For LiZnAs (half-Heusler), the lattice parameter a depends on the share of Zn replaced by Cd. This search finds the share of Zn replaced by Cd that gives a lattice parameter a of 5.932 Å, within 0.020 Å. The calculations are done with PET-OMAD-S in UPET. Calculations are restricted to the settings 0, 25, 50, 75 and 100 %.

At 25 %, the first run gives 5.971 Å.

The value is too high. One run is not enough to know which way to go. A second run at 0 % provides this. It gives 5.879 Å. The target of 5.932 Å lies between the results for 0 % and 25 %. These two settings are neighbours in the available range. Neither result is within the tolerance. The closest is 25 %, with 5.971 Å. A straight line between the two results reaches the target at about 14 %.